Selection from crystals of space group P6_3/mmc by band gap

The question was which of 9 crystals of space group P6_3/mmc has a band gap of 1.48 eV, within 0.07 eV. The band gap was calculated with HSE06 in VASP 6.6.1, for one candidate at a time. All structures used here had first been relaxed with r2SCAN+D3(BJ).

The candidates are listed below together with their mean atomic mass, known from before.

```
candidate,mean atomic mass (u)
InTe,121
WS2,83
BiI,168
RuSe2,86
GeC,42
MoS2,53
RuS2,55
InSe,97
InS,73
```

Earlier results for crystals of space group P6_3/mmc show that those with a higher mean atomic mass mostly have a smaller band gap, and this was used to guide the choice of candidates.

The search was started with RuSe2, which gave 0.00 eV. Too low a result was obtained, and the next candidate, GeC, was picked for its lower mean atomic mass of 42 u. Its result is 1.67 eV. A straight line through the last two results puts the target at a mean atomic mass of about 47 u. Of the candidates left, MoS2 comes nearest (53 u), and it gave 1.49 eV. This crystal is therefore the one that was looked for, and the search was ended there.